Searching crystals of space group C2/m for a given volume per atom

We have 11 crystals of space group C2/m, and we want the one whose volume per atom comes to 12.587 Å³, give or take 0.600 Å³. Each candidate gets its own MACE-MPA-0+D3(BJ) calculation in MACE.

We don't have to calculate the mean atomic mass. It is already known for all candidates:

| candidate | mean atomic mass (u) |
|---|---|
| Mg2GeSnO6 | 33.6 |
| BiSbS3 | 85.4 |
| YSc9Ga2N12 | 33.4 |
| Sc3Ga2N5 | 34.4 |
| ZrHfS4 | 66.3 |
| Mg2ZnCdSe2S2 | 56.1 |
| Sr4MgZnB4O12 | 30.7 |
| Al2O3 | 20.4 |
| Hg6Si2O7 | 91.4 |
| YBr3 | 82.2 |
| CsLuS2O8 | 41.7 |

To choose the next candidate, we lean on earlier results for crystals of space group C2/m, which show that those with a higher mean atomic mass mostly have a larger volume per atom.

We start with ZrHfS4, and its volume per atom comes out as 21.793 Å³. The result exceeds the target, so a lower mean atomic mass is needed. Mg2GeSnO6 has 33.6 u and gives 10.122 Å³. The linear estimate from the last two results is a mean atomic mass of about 40.5 u. We take CsLuS2O8 (41.7 u), the closest one left, and get 18.098 Å³. A straight line through the two latest results crosses the target at a mean atomic mass of about 36.1 u. So we pick Sc3Ga2N5, with 34.4 u, and get 10.509 Å³. Here is where the search stops. The rule that guided us, together with everything computed so far, puts the mean atomic mass we need somewhere between 34.4 u and 41.7 u, and none of the remaining candidates lies in that range. The nearest result came from Sc3Ga2N5, with 10.509 Å³, compared with the target of 12.587 Å³.